In this exercise, we search 10 crystals with the half-Heusler structure for one with a minimum direct gap of 1.570 eV, to within 0.040 eV. Each candidate is calculated separately with LAK in VASP.

We start from the formation energy of each candidate, which earlier calculations provide. The values are collected below.

| candidate | formation energy (eV/atom) |
|---|---|
| SrHF | -2.50 |
| TiNiSi | -0.68 |
| HfAlAu | -0.51 |
| TiPtGe | -0.96 |
| HfNiSn | -0.54 |
| HfNiGe | -0.69 |
| TaRuAs | -0.53 |
| TiPtSn | -0.88 |
| TaRuSb | -0.48 |
| TaRuBi | 0.01 |

Among crystals with the half-Heusler structure, earlier results show the minimum direct gap mostly falling as the formation energy rises: a higher formation energy usually means a smaller minimum direct gap. This guides the search.

First we calculate HfAlAu and obtain 1.195 eV. That is too low, so the next candidate should have a lower formation energy: HfNiGe, with -0.69 eV/atom. It gives 1.732 eV. A linear estimate gives a formation energy of about -0.64 eV/atom for the target. The nearest remaining candidate is TiNiSi (-0.68 eV/atom), which gives 1.715 eV. The result is above the target. We therefore pick a crystal with a higher formation energy, HfNiSn (-0.54 eV/atom), and get 1.596 eV. This lies within the tolerance of the target, so we have found our crystal.